**Matching a wanted density of states near the Fermi level within crystals that contain titanium**

Which of 14 crystals that contain titanium has a density of states near the Fermi level of 0.509 states/eV per atom, within 0.030 states/eV per atom? To find out, I calculated the density of states near the Fermi level with PBE in CP2K 2026.2 for one candidate after another.

For reference, this table shows the volume per atom of each candidate from earlier calculations.

```
candidate   structure  volume per atom (Å³)
Ti3VSi3Ge          Pm                14.836
Ti3AlRh4        Im-3m                14.687
ZrTiNb2Si4       Pmm2                16.215
TiVO4           I-4m2                11.354
Ti2Nb3C2N3       Amm2                10.843
Ti2NbN3          Immm                10.008
HfTi3P3C          R3m                14.701
TiMo3          P4/mmm                15.712
TiPdSi2        Pmc2_1                15.087
TiVGe2           Pmm2                15.542
Zr2Ti3N5         C2/m                10.780
TiNb        CsCl type                17.504
TiWSi4           Amm2                14.108
HfTi2MoSi4       Pmmm                15.326
```

Among crystals that contain titanium, the earlier calculations mostly pair a larger volume per atom with a higher density of states near the Fermi level. I applied this rule only to crystals that contain titanium when choosing the next candidate.

1. The search began with TiNb, which gave a density of states near the Fermi level of 2.051 states/eV per atom.
2. That is too high, so I moved to a crystal with a smaller volume per atom: Ti2NbN3, at 10.008 Å³. It gave 0.440 states/eV per atom.
3. From a linear estimate through the last two results, the target lies near a volume per atom of 10.329 Å³. The closest remaining candidate is Zr2Ti3N5, at 10.780 Å³. It gave 0.416 states/eV per atom.
4. The result for Zr2Ti3N5 moved away from the target, against the rule of thumb, so the volume per atom is not all that counts here. I carried on with the search regardless. To bring the value up, I turned to a crystal with a larger volume per atom. That was TiVO4, at 11.354 Å³, which gave 0.538 states/eV per atom.

With this result within the tolerance, the search is over after four runs, and this is the crystal I was after.